We search for the biaxial strain in the (001) plane at which the density of GeSe2 (I-42d) reaches 4.42 g/cm³ within 0.01 g/cm³, computing each run with HSE06 in the unnamed code. The setup permits runs at 0, +0.8, +1.6 and +2.4 %. No intermediate or further settings enter the calculation.

At 0 %, the first calculation yields 4.45 g/cm³. So far the value is too high. We know that stretching a crystal usually lowers its density. The next run therefore uses +1.6 % and returns 4.38 g/cm³. The last two runs define a line that meets the target at roughly +0.69 %. We take the nearest setting, +0.8 %, and get 4.42 g/cm³. The result meets the target of 4.42 g/cm³ within the tolerance, so the search stops here.